Goal of this workflow: among 9 crystals of two elements, find one whose elastic constant C44 is within 10 GPa of 98 GPa. The candidates are calculated one at a time in VASP at the PBEsol level.

Each candidate's volume per atom is known from previous calculations and is listed below.

| candidate | structure | volume per atom (Å³) |
|---|---|---|
| In2Pd | antifluorite | 21.41 |
| TiMo | CsCl type | 15.26 |
| IrRu | P4/mmm | 13.70 |
| BN | wurtzite | 5.89 |
| LuBi | rock salt | 28.71 |
| GaNi | CsCl type | 11.86 |
| TiPd | P4/mmm | 14.93 |
| Si3N4 | I-43d | 9.61 |
| NbAl | I4_1/amd | 16.49 |

For crystals of two elements, earlier calculations suggest that as volume per atom rises, elastic constant C44 tends to fall. The choice of the next candidate follows this trend. The first candidate is LuBi, and its elastic constant C44 comes out at 22 GPa. Since we fell short, the next choice is In2Pd, with a smaller volume per atom of 21.41 Å³. Its result is 29 GPa. Below target. Going to a smaller volume per atom, we calculate NbAl (16.49 Å³) and get 67 GPa. From the last two results, a linear estimate gives a volume per atom of about 12.48 Å³. GaNi, at 11.86 Å³, is the closest remaining candidate, and the calculation gives 96 GPa. This crystal meets the target within the tolerance. The search took four runs in total.